A maximum zone-centre phonon frequency without LO shift of 467.19 cm⁻¹ is wanted, within 5.00 cm⁻¹. The candidates are 8 crystals that contain phosphorus. Each is calculated in turn, with PET-OMAD-S+D3(BJ) in UPET.

The bulk modulus of each candidate is known from earlier calculations. The values are listed below.

| candidate | structure | bulk modulus (GPa) |
|---|---|---|
| AlGa2As2P | P3m1 | 75.5 |
| Al2AsP | R3m | 79.8 |
| Ga2In3AsP4 | Imm2 | 71.8 |
| AlGaPN | P3m1 | 120.2 |
| Al5As2P3 | R3m | 81.0 |
| NaSrIn3P4 | P-43m | 53.4 |
| In3SbAsP | Imm2 | 56.6 |
| AlIn4Sb3P2 | R3m | 53.6 |

Among crystals that contain phosphorus, a higher bulk modulus has mostly been found together with a higher maximum zone-centre phonon frequency without LO shift. The choice of candidates is guided by this. First, AlGa2As2P is calculated. The result is 433.87 cm⁻¹. Too low a value is found. Next comes Al5As2P3, whose bulk modulus is higher, at 81.0 GPa. The result is 467.21 cm⁻¹. The crystal sought has therefore been found.